## Finding the pressure that gives Sb (R-3m) a desired lattice parameter a

Using VASP 6.6.1 with PBE, we looked for the pressure at which Sb (R-3m) attains a lattice parameter a of 4.269 Å, accepting results within 0.005 Å. Runs are available at 0, 1.5, 3 and 6 GPa and at no other settings.

A first run at 0 GPa returns 4.379 Å. The value so far is too high. Since pressure usually shortens the lattice parameters, the next run moved to 1.5 GPa, which gave 4.348 Å.

A straight line through the last two runs reaches the target at about 5.3 GPa. The nearest available setting is 6 GPa, which gives 4.270 Å. This is close enough to 4.269 Å to satisfy the tolerance, and the search stops at this point.